Searching films with (001) faces that contain palladium for a wanted maximum atomic spin moment

I looked for a maximum atomic spin moment of 0.925 μB, within 0.050 μB, among 12 films with (001) faces that contain palladium. Each candidate was calculated in turn, using PBEsol in Quantum ESPRESSO 7.5.

Here is the density of states near the Fermi level of each candidate from earlier calculations.

| candidate | crystal structure | film | DOS within 0.2 eV of the Fermi level (states/eV per atom) |
|---|---|---|---|
| NiPd3(001) | C2/c | 6.6 Å | 1.8 |
| CoPd(001) | C2/m | 8.7 Å | 1.3 |
| Co3Pd2(001) | – | 8 Å, Pd at the surface | 1.2 |
| Co3NiPd(001) | – | 8 Å, Ni at the surface | 1.3 |
| Co2Pd(001) | Immm | 11.9 Å | 1.1 |
| Ni4Pd(001) | C2/m | 10.6 Å | 1.7 |
| NiPd(001) | C2/m | 13.0 Å | 1.6 |
| Fe2CoPd(001) | Cmcm | 6.1 Å | 1.0 |
| Co2Pd3(001) | – | 10 Å, Co at the surface | 1.3 |
| Ni2Pd(001) | C2/c | 8.4 Å | 1.7 |
| Co3AgPd(001) | – | 8 Å, Ag at the surface | 1.1 |
| Co3CuPd(001) | – | 8 Å, Cu at the surface | 1.1 |

For films with (001) faces that contain palladium, earlier results show a clear trend. A higher density of states near the Fermi level usually means a smaller maximum atomic spin moment. So I picked candidates with that in mind.

1. The first candidate was Co2Pd(001). Its maximum atomic spin moment came out at 2.047 μB.
2. That is too high, so I picked a crystal with a higher density of states near the Fermi level: NiPd(001), at 1.6 states/eV per atom. It gave 0.894 μB.

This one fits, so I stopped here.